**Choice of the pressure for a prescribed lattice parameter c of Co3PdPt2O6 (C2/m)**

Calculations with r2SCAN (VASP 6.6.1) are used to find the pressure that brings the lattice parameter c of Co3PdPt2O6 (C2/m) to 6.0886 Å, within 0.0030 Å. Calculations are available only at the following settings: 0, 4, 8 and 16 GPa.

The first run, at 0 GPa, gives 6.1546 Å. The result so far is too high. Given that pressure usually shortens the lattice parameters, 4 GPa is chosen next and yields 6.1358 Å.

A linear fit to the two most recent results places the target near 14.0 GPa. At 16 GPa, the nearest setting available, the result is 6.0869 Å. This meets the target of 6.0886 Å within tolerance, and the search stops.